There are 11 crystals that contain hafnium to choose from. We want one whose volume per atom is 25.22 Å³, within 0.10 Å³, and we calculate one candidate at a time with r2SCAN in VASP.

The table below gives the mean atomic mass of each candidate, which is known in advance.

```
candidate    structure  mean atomic mass (u)
SrHfAl2O6        I-42m                    42
Hf2CoNi3Si4       C222                    70
HfCoPdSi2         Cmme                    80
HfMoN2O2          C2/m                    56
YHfNi4           F-43m                    84
HfO2              Pa-3                    70
ZrHf3TiN5         Imm2                    74
SrHf5             P2/m                   163
ZrHfGe2O6         P4mm                    51
ZrHfSi2O8         C222                    38
BaSrZrHfO6      P4/mmm                    59
```

For crystals that contain hafnium, earlier results suggest a pattern. Where the mean atomic mass is higher, the volume per atom is mostly larger as well. We let this guide the search.

The first candidate is SrHfAl2O6, which gives 10.08 Å³. We are below the target, so the next crystal should have a higher mean atomic mass. SrHf5 fits, with 163 u, and gives 25.20 Å³. This is within the tolerance of the target, so this crystal is the one we were looking for.